The task is to find the biaxial strain in the (001) plane at which Sc5AlN6 (C2/m) has a mean nearest-neighbour distance of 2.175 Å, within 0.001 Å. I use PBEsol in VASP for the calculations. For this exercise, runs are possible at -1.5, -1, -0.5 and 0 % only.

My first run, at 0 %, gives 2.183 Å.
The value so far is too high. Since stretching a crystal usually moves its atoms apart, I know which side to search on, and I try -0.5 % next. It gives 2.176 Å.
That is close enough to 2.175 Å, and the search ends.